The aim is to find the biaxial strain in the (001) plane at which TaNbIr2 (P4/mmm) has a density of 17.04 g/cm³, within 0.03 g/cm³. Each run is an r2SCAN calculation in VASP. Only the settings -1.6, -0.8, 0, +0.8 and +1.6 % are available for runs.

Run 1, at 0 %: 17.20 g/cm³. Stretching a crystal usually lowers its density. With the value too high, +0.8 % is the next setting, and it yields 17.03 g/cm³. This matches the target within tolerance. Two runs in total.